# Matching a target ionisation energy within a set of films with (110) faces that contain sulfur

Among 9 films with (110) faces that contain sulfur, one with an ionisation energy of 5.5 eV, within 0.1 eV, is to be found. Candidates are calculated one at a time with LDA in GPAW 26.7.0. Relaxation of the structures was done earlier, with PBE, a different method. Values of band gap from earlier calculations are given for each candidate in the table below.

| candidate | crystal structure | film | band gap (eV) |
|---|---|---|---|
| SiS2(110) | – | 10 Å, S at the surface | 2.4 |
| Hg3TeS2(110) | – | 7 Å, S at the surface | 0.3 |
| ZnS(110) | zinc blende | 5.8 Å | 2.3 |
| GaCuS2(110) | I-42d | 9.5 Å | 1.1 |
| Pb5Se3S2(110) | C2/m | 16.4 Å | 0.9 |
| Si5S8O2(110) | – | 10 Å, O at the surface | 3.0 |
| PbS(110) | rock salt | 12.7 Å | 1.0 |
| CdS(110) | zinc blende | 10.5 Å | 1.3 |
| Pb2SeS(110) | P4mm | 18.4 Å | 0.9 |

Among films with (110) faces that contain sulfur, a larger band gap has mostly gone with a higher ionisation energy in earlier results. The choice is guided by this.

The search starts with Pb5Se3S2(110), for which an ionisation energy of 4.8 eV is obtained. Below target, so the next candidate has a larger band gap: CdS(110) at 1.3 eV, giving 6.2 eV. A straight line through the last two results puts the target at a band gap of about 1.1 eV. Of those left, GaCuS2(110) comes nearest (1.1 eV) and gives 5.5 eV. The target of 5.5 eV is met by this crystal. The search is complete after three runs.